To settle which pressure yields a density of 4.11 g/cm³ for Si2GeC (Cm), within 0.02 g/cm³, a series of PBE+D3 calculations was run in CP2K 2026.2. Runs are available at 0, 4, 8 and 16 GPa and at no other settings.

A first calculation at 0 GPa yields 3.84 g/cm³.

It is known that pressure raises the density. Since the value found so far is too low, the search shifts accordingly to 8 GPa, where the result is 4.10 g/cm³. This result is close enough to the target of 4.11 g/cm³, and the search stops.